At which biaxial strain in the (001) plane does the mean nearest-neighbour distance of AlGa2InPN3 (Pm) reach 2.019 Å, within 0.001 Å? I answer this with PBE calculations in the unnamed plane-wave code. Runs are available at -3, -2, -1 and 0 % and at no other settings.

At 0 %, the result is 2.032 Å. So far the result is too high. Because stretching a crystal usually moves its atoms apart, the next run used −1 %. It gives 2.026 Å. Fitting a straight line to the last two runs, I expect the target near −2.2 %. The run at −2 %, the nearest option, gives 2.019 Å. That is within the tolerance, so the search ends here.